## Screening crystals of two elements by minimum direct gap

For 9 crystals of two elements, a minimum direct gap of 0.80 eV is sought, within 0.20 eV. One candidate at a time is calculated, using WC in Elk. The crystal structures were relaxed beforehand with r2SCAN. This is a different method.

The mean atomic mass is already known for each candidate. It is listed below.

| candidate | structure | mean atomic mass (u) |
|---|---|---|
| BN | wurtzite | 12 |
| PtS | P4_2/mmc | 114 |
| MgTe | NiAs type | 76 |
| BiF3 | Fm-3m | 66 |
| SiC | zinc blende | 20 |
| SrO | rock salt | 52 |
| GeO2 | rutile | 35 |
| BP | zinc blende | 21 |
| ZrO2 | fluorite | 41 |

It has been found for crystals of two elements that, where the mean atomic mass is higher, the minimum direct gap is mostly smaller. This guides the search. The search begins with SrO. It gives 3.31 eV. The result is too high. A higher mean atomic mass is therefore sought. MgTe is chosen (76 u), and it gives 1.86 eV. Too high a value is found. Next comes PtS, whose mean atomic mass is higher, at 114 u. The result is 0.38 eV. Among the untried candidates, none has a mean atomic mass between 76 u and 114 u. This interval is where the wanted crystal is expected, given the results so far and the search rule. The search is therefore ended without a hit. The closest value was 0.38 eV, for PtS.